At which biaxial strain in the (010) plane does the volume per atom of ZrHf3O8 (Pmm2) reach 10.793 Å³, within 0.030 Å³? PBEsol calculations in the unnamed plane-wave code answer this. Only -1.5, 0, +1.5 and +3 % are available as settings for the runs.

We begin with 0 %. The result is 10.988 Å³. We know that stretching a crystal usually gives it more volume. With the current value too high, this points to −1.5 %, which yields 10.792 Å³. The result meets the target 10.793 Å³ within the tolerance, and we stop here after two runs. An interpolation between the runs gives about −1.49 % for exactly 10.793 Å³.